**Crystals that contain germanium: locating a crystal with a chosen effective electron mass**

Target: an effective electron mass of 0.48 mₑ, within 0.01 mₑ. Candidates: 8 crystals that contain germanium. Method: PBEsol in GPAW 26.7.0, one candidate per run. The table lists the band gap of each candidate, taken from earlier calculations.

| candidate | structure | band gap (eV) |
|---|---|---|
| GeSnF4 | C222_1 | 3.42 |
| Nb4Co4Si3Ge | P-43m | 0.86 |
| Cd2SiGeO6 | P2_1/c | 1.85 |
| Y2HfGeO7 | Cm | 4.32 |
| ZrTiGe2O6 | I4mm | 1.46 |
| ZnGe2SnO7 | C2 | 2.04 |
| HfSi2Ge4SnO16 | C2/m | 2.13 |
| CsGeCl3 | R3m | 1.00 |

In earlier results for crystals that contain germanium, a larger effective electron mass mostly comes with a larger band gap. Candidates are chosen with this in mind.

First, Nb4Co4Si3Ge: the effective electron mass is 0.22 mₑ.

Since this is too low, a crystal with a larger band gap is taken next: ZnGe2SnO7, with a band gap of 2.04 eV, which gives 0.25 mₑ.

Since the value is too low, we try Y2HfGeO7. Its band gap of 4.32 eV is larger. The result is 0.48 mₑ.

Y2HfGeO7 yields 0.48 mₑ, which meets the target. The search ends here.